I want to know at what share of Hf replaced by Zr the transverse speed of sound of HfNiSn (half-Heusler) comes to 3.06 km/s, within 0.02 km/s, and I determine this from PBEsol calculations run in VASP 6.6.1. Only the following settings can be run: 0, 25, 50, 75 and 100 %.

At 100 % the result is 3.16 km/s. The first run was at the end of the setting range, and its value was too high. With only one direction left, I moved to 50 %, which gave 2.96 km/s.

From the last two runs, a linear estimate points to about 75 %, so I chose 75 % as the nearest available setting. It gives 3.05 km/s. That meets the target within tolerance. I ended the search after three runs.